## Tuning the mean nearest-neighbour distance of Al5GaSb2As4 (P1) by biaxial strain in the (100) plane

For Al5GaSb2As4 (P1), the biaxial strain in the (100) plane is sought at which the mean nearest-neighbour distance equals 2.509 Å within a tolerance of 0.001 Å. The calculations use CHGNet 0.3.0 in the chgnet package. At settings other than -2, -1, 0, +1 and +2 %, no runs could be done.

The first run, at 0 %, gives 2.514 Å. The current result is too high, and stretching a crystal usually moves its atoms apart. This fixes the side on which the next setting is chosen. At −2 % the calculation gives 2.504 Å. A straight line fitted through the two latest points meets the target near −1.0 %. The closest setting available, −1 %, yields 2.508 Å. This result is close enough to the target of 2.509 Å, so the search stops here, after three runs in total.